Finding the pressure that gives CsPbBr3 (cubic perovskite) the wanted density

So here's the problem: for CsPbBr3 (cubic perovskite), what pressure gives a density of 4.43 g/cm³, to within 0.03 g/cm³? We'll work it out with PBE calculations in the unnamed code. The set of possible runs is limited to -2, -1, 0, 0.3, 0.7, 1.5, 3, 5 and 10 GPa.

At 5 GPa, the first calculation comes out at 5.32 g/cm³. The value so far is too high. We know that pressure raises the density, so the next setting should lie on the side that corrects this. That points to 3 GPa, which gives 5.03 g/cm³. If we draw a straight line through the last two runs, it reaches the target at about −1.14 GPa. The nearest setting we can use is −1 GPa, and that gives 4.18 g/cm³. Using a straight line through the two latest runs, we'd expect the target at about 0.18 GPa. We run the nearest setting, 0.3 GPa, and get 4.52 g/cm³. A straight line through the last two results hits the target at roughly −0.04 GPa. The nearest setting to that is 0 GPa, which gives 4.45 g/cm³. Since this is within the tolerance of the target value, there is no need for another run.

The table below gathers the runs we just walked through, listed in the order they were done.

| pressure (GPa) | density (g/cm³) |
|---|---|
| 5 | 5.32 |
| 3 | 5.03 |
| −1 | 4.18 |
| 0.3 | 4.52 |
| 0 | 4.45 |